**Screening crystals of three elements for a target shear modulus**

Target: a shear modulus of 65.43 GPa, within 5.00 GPa, among 11 crystals of three elements. Each candidate is calculated with PET-OMat-S in UPET, one after the other. The table below collects the volume per atom of all candidates, as obtained in earlier calculations.

<table>
<tr><th>candidate</th><th>volume per atom (Å³)</th></tr>
<tr><td>KNbH3 (cubic perovskite)</td><td>13.4</td></tr>
<tr><td>Al3CoRu2 (Pmmm)</td><td>13.0</td></tr>
<tr><td>MgMnS2 (P-4m2)</td><td>22.5</td></tr>
<tr><td>V2SeS (P-6m2)</td><td>14.5</td></tr>
<tr><td>LiScS2 (R-3m)</td><td>18.0</td></tr>
<tr><td>Ag2SiTe3 (Cmc2_1)</td><td>31.3</td></tr>
<tr><td>Ta3WO8 (Pmmm)</td><td>12.2</td></tr>
<tr><td>TaNbC2 (R-3m)</td><td>11.3</td></tr>
<tr><td>WSiGe (I4mm)</td><td>14.5</td></tr>
<tr><td>Al2PN (Pmc2_1)</td><td>15.0</td></tr>
<tr><td>NaIrS2 (P-3m1)</td><td>18.4</td></tr>
</table>

Earlier results for crystals of three elements show that those with a larger volume per atom mostly have a lower shear modulus. The search uses this to choose the next candidate.

Calculation of V2SeS comes first and gives 85.67 GPa. To lower the result, the search moves to a larger volume per atom, choosing LiScS2 (18.0 Å³). Its result is 34.54 GPa. The linear estimate from the last two results is a volume per atom of about 15.9 Å³. The closest remaining candidate is Al2PN, with 15.0 Å³. It gives 64.15 GPa. This crystal meets the target of 65.43 GPa, found after three runs.